This page records a search for the share of Ga replaced by Al that brings the lattice parameter a of GaAgO2 (R-3m) to 2.95 Å (tolerance 0.01 Å), using WC in SIESTA 5.4.2. I have 0, 25, 50, 75 and 100 % to choose from when setting up runs, and nothing in between.

The first run, at 25 %, gives 2.98 Å. That is too high, and one run does not show which way to go, so I tried 75 %. It gives 2.93 Å. A straight line through the last two runs reaches the target at about 55 %. The nearest setting available is 50 %, which gives 2.95 Å. This meets the target of 2.95 Å within the tolerance, and I stopped after three runs.